I look for the biaxial strain in the (010) plane that gives AlGaO3 (C2/m) a mean nearest-neighbour distance of 1.8346 Å, within 0.0010 Å. Method: MACE-MPA-0+D3(BJ), run in MACE. I have no settings other than 0, +1.2, +2.4 and +3.6 % to work with.

I start at 0 %. It gives 1.8122 Å.

I need to correct a value that is too low. Given that stretching a crystal usually moves its atoms apart, the setting to try is +2.4 %. It yields 1.8274 Å.

Drawing a straight line through the last two results, I expect the target at about +3.5 %. At +3.6 %, the nearest setting, the result is 1.8348 Å.

This result is within the tolerance, so no further runs are needed.